Calculations at the PET-OMAD-S level in UPET are used here to find at which biaxial strain in the (001) plane the volume per atom of ZnAlGaO4 (Imma) equals 9.995 Å³, within 0.009 Å³. At present, the calculations can be carried out at -0.5, 0, +0.5 and +1 % only.

The first run, at -0.5 %, gives 9.882 Å³. So far the result is too low. It is known that stretching a crystal usually gives it more volume. Following this, the search moves to 0 % and obtains 9.926 Å³.

The linear estimate through the last two points is about +0.78 %. At +1 %, the nearest setting available, the result is 10.013 Å³. Since 0 % and +1 % bracket the target, +0.5 % is tried next and gives 9.969 Å³. The search ends without a setting that meets the tolerance. Results for the neighbouring settings +0.5 % and +1 % bracket 9.995 Å³, yet both miss it. Closest is +1 %, with 10.013 Å³, and linear interpolation places the target near +0.80 %.

In the table that follows, each run described so far is listed in the order in which it was made.

| strain (%) | volume per atom (Å³) |
|---|---|
| -0.5 | 9.882 |
| 0 | 9.926 |
| 1 | 10.013 |
| 0.5 | 9.969 |